# Which share of Te replaced by S gives the wanted mean nearest-neighbour distance for AgInTe2 (I-42d)

Target: a mean nearest-neighbour distance of 2.539 Å for AgInTe2 (I-42d), within 0.010 Å. I vary the share of Te replaced by S and calculate with r2SCAN, using VASP 6.6.1. I have no settings other than 0, 25, 50, 75 and 100 % to work with.

The first run, at 50 %, gives 2.600 Å.

That is above the target. I cannot yet tell the direction, so I run 100 % as well. Result: 2.500 Å.

A linear estimate gives about 80 %. I take 75 %, the nearest setting, and get 2.544 Å.

That meets the target of 2.539 Å, and I end the search.